The Young's modulus of crystals that contain aluminium: looking for a target value

The question in this section is which of 12 crystals that contain aluminium has a Young's modulus of 154.2 GPa, to within 10.0 GPa. The Young's modulus was calculated one candidate at a time with PET-OMat-S in UPET. Earlier calculations give the volume per atom for every candidate, as shown in the following table.

```
candidate   structure  volume per atom (Å³)
Al3FeCo4        Im-3m                 11.55
Al5P2N3          R-3m                 11.17
AlCuSn           Ima2                 18.12
Al2GaP2N           Cm                 16.89
Al4CuIr        P4/mmm                 16.98
AlIn2Sb3         Imm2                 34.25
Sc3AlSi         Pm-3m                 24.66
Cr3AlCd2S8       R-3m                 19.67
AlCo6Mo        P4/mmm                 11.35
AlInB2N4        P-4m2                  9.17
Al3InNi4        Im-3m                 12.98
AlFe5Si4       P4/mmm                 10.69
```

In earlier results for crystals that contain aluminium, the volume per atom and the Young's modulus mostly move in opposite directions, with a larger volume per atom going with a lower Young's modulus, and this guided the choice. The search started with AlCuSn, giving a Young's modulus of 64.5 GPa. As this is too low, a crystal with a smaller volume per atom was needed, and Al3FeCo4, at 11.55 Å³, gives 253.3 GPa. The last two results give a linear estimate of about 15.00 Å³ for the volume per atom. Among those left, Al2GaP2N comes nearest at 16.89 Å³, and its result is 145.6 GPa. This is close enough to 154.2 GPa to meet the tolerance, so this crystal is the one that was wanted.